We search 10 crystals of two elements for one with a band gap of 5.080 eV to within 0.200 eV. Candidates are calculated one after another using r2SCAN+rVV10 in the unnamed code.

The table below lists the mean nearest-neighbour distance of the candidates, as obtained in earlier calculations.

```
candidate,mean nearest-neighbour distance (Å)
ThCu2 (P6/mmm),2.6896
Te2C (rutile),1.9054
MoSi2 (Cmcm),2.5756
Si3N4 (P6_3/m),1.7300
AlPd (CsCl type),2.6353
SnC (P6_3mc),2.1793
MnPt (CsCl type),2.6864
TiO2 (Fd-3m),1.8052
InAg2 (Cmcm),2.9158
GaN (wurtzite),1.9416
```

The choice of the next candidate follows a tendency seen in earlier results for crystals of two elements, where a larger mean nearest-neighbour distance mostly goes with a smaller band gap.

We start with GaN, which gives 2.356 eV.

The result lies below the target. Moving to a smaller mean nearest-neighbour distance, we calculate Si3N4 (mean nearest-neighbour distance 1.7300 Å) and find 4.965 eV.

This crystal matches the target of 5.080 eV within the tolerance and is the one that was looked for.